**Picking out a crystal of wanted maximum zone-centre phonon frequency without LO shift from crystals of three elements**

We search 13 crystals of three elements for one with a maximum zone-centre phonon frequency without LO shift of 488 cm⁻¹, within 40 cm⁻¹, computing candidates one by one with PBE in CP2K.

The candidates and their known mean atomic masses are as follows.

```
candidate         mean atomic mass (u)
In2AsP (R3m)                      83.9
NbGaC2 (P6_3mc)                   46.7
AlSbP2 (R3m)                      52.7
Si3GeSn2 (Imm2)                   65.7
B2TeS2 (I4_1md)                   42.7
SnSiO4 (P6_3mc)                   35.1
AgBiO2 (C2/c)                     87.2
Si2CO6 (C2)                       18.2
AlBiSb2 (P-4m2)                  119.9
Y2GaAg (P4/mmm)                   88.9
CaHfS3 (P3m1)                     62.9
SnSiO4 (P2_1)                     35.1
TaNbRu2 (P4/mmm)                 119.0
```

The choice is guided by earlier results for crystals of three elements: where the mean atomic mass is higher, the maximum zone-centre phonon frequency without LO shift is mostly lower.

For SnSiO4 (P2_1), the first candidate, the result is 1064 cm⁻¹. With the result too high, we turn to AgBiO2, which has a higher mean atomic mass (87.2 u). Result: 352 cm⁻¹. A linear estimate based on the last two results gives a mean atomic mass of about 77.2 u. Of the remaining crystals, In2AsP is closest at 83.9 u, and its result is 289 cm⁻¹. The rule of thumb fails for In2AsP, whose result moved away from the target. Mean atomic mass is not everything, so we keep going. Since the result falls short, the next pick has a lower mean atomic mass: Si3GeSn2 at 65.7 u, yielding 411 cm⁻¹. A straight line through the last two results puts the target at a mean atomic mass of about 54.2 u. Of the candidates left, AlSbP2 comes nearest with 52.7 u, and it gives 471 cm⁻¹. Here the search ends, since this is the crystal that was looked for.